We want to find the strain along [010] under uniaxial stress at which the band gap of Cd4TeSe2S (Cm) reaches 0.39 eV, within 0.01 eV. To answer this, we run AM05 calculations in SIESTA 5.4.2. The crystal structures used here had been relaxed beforehand with PBE. For this question, results are available only for -3, -2, -1 and 0 %.

At 0 %, the first calculation yields 0.49 eV. Too high at the first, end-of-range setting. That leaves settings on one side only. The next, −2 %, gives 0.39 eV. The result is within the tolerance of the target value, so no further runs are needed. In total the search took two runs.